At which biaxial strain in the (100) plane does W2Se3S (Cm) have a strain normal to the plane of 1.61 %? A deviation of up to 0.20 % is accepted. The search uses PBE+D3(BJ) calculations run in VASP 6.6.1. Calculations can be performed at -3, -1.5, +1.5 and +3 % and at no other setting.

Run 1: +3 %. Result: -1.66 %. The current value is too low. It is known that a crystal that is stretched in a plane usually gets thinner across it. The next setting is chosen on that basis. The run uses +1.5 %. It gives -0.84 %.

A straight line through the last two runs reaches the target at about -3.0 %. The nearest available setting is -3 %. It gives 1.72 %. The condition is fulfilled. No further runs are needed.

Below, the runs are listed in the order in which they were carried out.

```
strain (%)  normal strain (%)
3                       -1.66
1.5                     -0.84
-3                       1.72
```